## Finding the biaxial strain in the (0001) plane at which K2PtC2 (P-3m1) reaches a target volume per atom

Target: a volume per atom of 22.57 Å³ ± 0.09 Å³ for K2PtC2 (P-3m1). Runs with PET-OMat-S+D3(BJ) in UPET vary the biaxial strain in the (0001) plane until the target is met. Runs are possible only at -2, -1, 0, +1 and +2 %.

A run at +1 % opens the search with 23.95 Å³. The current result is too high. It is known that stretching a crystal usually gives it more volume. This points to 0 %, which gives 23.49 Å³. The last two runs, joined by a straight line, point to about -2.0 %. The next run, at -2 %, the nearest available setting, gives 22.58 Å³. The value falls within the tolerance. No further run is needed.